# Finding the pressure that gives ZrGeO4 (I-4m2) the wanted lattice parameter a

Which pressure gives ZrGeO4 (I-4m2) a lattice parameter a of 3.7713 Å, within 0.0020 Å? Calculations with PBEsol in VASP 6.6.1 will tell us. The runs available to us cover 0, 2, 4, 6 and 8 GPa, and nothing in between.

Our first run is at 0 GPa, and it returns 3.8190 Å.

So far the result is too high. We know that pressure usually shortens the lattice parameters. That points us to 2 GPa, which comes out at 3.8056 Å.

If the change were linear, the target would be at about 7.1 GPa. Nearest to that is 8 GPa, and the run there gives 3.7711 Å.

Here the result is inside the tolerance, and the search is done after three runs.